For GeO2 (rutile), we want a Young's modulus of 286.1 GPa (within 3.0 GPa) and ask which biaxial strain in the (001) plane gives it. Calculations with PBEsol in Quantum ESPRESSO were used to find out. The calculations could be done at -1.5, 0, +1.5 and +3 % only.

The run at 0 % comes out at 333.2 GPa. Since this is too high and we do not yet know which way the value changes, we also ran +1.5 %, which gives 313.1 GPa. Drawing a straight line through the last two results puts the target near +3.5 %, so we ran the closest available setting, +3 %, and got 287.4 GPa. This meets the target of 286.1 GPa within the tolerance, which ends the search.